## Selecting from crystals of space group I4/m by elastic constant C44

One candidate at a time, calculations with PET-MAD-S 1.6 in UPET determine the elastic constant C44 until one of 9 crystals of space group I4/m gives 162 GPa within 5 GPa.

The table below lists the volume per atom for each candidate, taken from earlier calculations.

```
candidate  volume per atom (Å³)
Sc4InN5                  11.577
Sc4GaN5                  10.984
TaNb4N5                  10.858
Ba2CaWSe6                28.540
Sc5PN4                   12.749
V4N5                      9.013
Sc5GeTe4                 24.665
Sc4AlN5                  10.728
YSc4N5                   11.989
```

The search relies on a trend from earlier results for crystals of space group I4/m: where the volume per atom is larger, the elastic constant C44 is mostly lower. YSc4N5 comes first and gives 153 GPa. The value is too low, so Sc4GaN5, with a smaller volume per atom of 10.984 Å³, comes next and gives 161 GPa. This crystal is the one the search looks for, so the search stops here.